The question addressed here is at which shear strain between [11-20] and [1-100] the minimum direct gap of Mg2NCl (R-3m) reaches 2.268 eV, within 0.007 eV, and it is answered by PBEsol calculations in Quantum ESPRESSO. Calculations are available only at 0, +1.5, +3 and +4.5 %, so the answer can be given only in terms of these settings.

The first run, at +3 %, gives 2.320 eV. This value is above the target, and to find out which way to proceed a second run is made at +1.5 %, which gives 2.366 eV. A straight line through the last two runs reaches the target at about +4.7 %. The nearest available setting is +4.5 %, which gives 2.269 eV. With this value inside the tolerance, the search is complete, having taken three runs in total.